At which strain along [100] under uniaxial stress does the band gap of AlGa2In3P6 (Cm) come to 0.89 eV, within 0.01 eV? We determine this with PBEsol+D3(BJ) in GPAW with local orbitals. A relaxation with r2SCAN provides the crystal structures used here. The available settings are -1, 0, +1 and +2 %, and no others.

At 0 %, the first run yields 0.95 eV. The value is too high. With only one run we cannot tell the direction, so we try +1 % as well and obtain 0.89 eV. The result meets the target within the tolerance, and the search stops after two runs.